### On the biaxial strain in the (001) plane needed for a given density in WMoO6 (P4mm)

The question here is the biaxial strain in the (001) plane at which WMoO6 (P4mm) attains a density of 5.463 g/cm³, within 0.007 g/cm³, and it is answered by calculations with PET-MAD-S 1.6 in UPET. Runs could be performed at -1.5, -0.75, 0, +0.75 and +1.5 % and at no other settings.

Starting at 0 %, the value obtained is 5.543 g/cm³. The value so far was too high. Since stretching a crystal usually lowers its density, the next run moved to +1.5 %, which gave 5.466 g/cm³. Since this is within the tolerance of the target value, the search was complete after two runs.